Among 10 bismuth-doped crystals, the one with a change in volume per atom of 1.602 %, within 0.200 %, is sought. Candidates are calculated one after another with PBEsol, using the unnamed plane-wave code. Earlier calculations give the following values of distance to the site's neighbours for the candidates.

| candidate | crystal structure | defect | mean distance to neighbours (Å) |
|---|---|---|---|
| TiO2 | I4_1/amd | Bi-doped, cell of 30 atoms | 2.1570 |
| PbTe | rock salt | Bi-doped, cell of 32 atoms | 3.1978 |
| ScVO4 | I4_1/a | Bi-doped, cell of 24 atoms | 2.0114 |
| GaCuSe2 | I-42d | Bi-doped, cell of 32 atoms | 2.6194 |
| In2Ge2O7 | C2/m | Bi-doped, cell of 33 atoms | 2.0891 |
| NbSiAs | P4/nmm | Bi-doped, cell of 24 atoms | 2.9221 |
| SiGeO4 | C2 | Bi-doped, cell of 36 atoms | 2.1081 |
| Al2CuAgTe4 | I-4 | Bi-doped, cell of 32 atoms | 2.7023 |
| Ga2Se3 | I4_1md | Bi-doped, cell of 40 atoms | 2.7168 |
| TaNbN2 | P-6m2 | Bi-doped, cell of 36 atoms | 2.4125 |

Previous results for bismuth-doped crystals show distance to the site's neighbours and change in volume per atom varying in opposite directions in most cases, those with a larger distance to the site's neighbours having a smaller change in volume per atom. This was used to direct the search.

The first calculation, for Bi-doped SiGeO4, yields a change in volume per atom of 4.387 %.

Since the result is too high, Bi-doped Ga2Se3 is chosen next for its larger distance to the site's neighbours of 2.7168 Å. Its calculated value is 1.522 %.

Its value lies within the tolerance, and it is thus the crystal sought.